**Finding the pressure that gives Ti (hcp) a wanted lattice parameter c**

We want to find the pressure at which the lattice parameter c of Ti (hcp) reaches 4.6182 Å, within 0.0080 Å. To answer this, we run calculations with r2SCAN in the unnamed code. Only the settings 0, 3, 6, 9 and 12 GPa are open to us for calculations.

We begin with a run at 0 GPa, which gives 4.6395 Å. So far the result is too high. We know that pressure usually shortens the lattice parameters. This points to 6 GPa, which yields 4.5646 Å. A straight line through the last two runs reaches the target at about 1.7 GPa. The nearest available setting is 3 GPa, which gives 4.6018 Å. Settings 0 GPa and 3 GPa sit next to each other, and their results enclose 4.6182 Å. Neither one is close enough, so the search ends without a match. The nearest result comes from 3 GPa (4.6018 Å). Interpolating linearly between them gives about 1.7 GPa.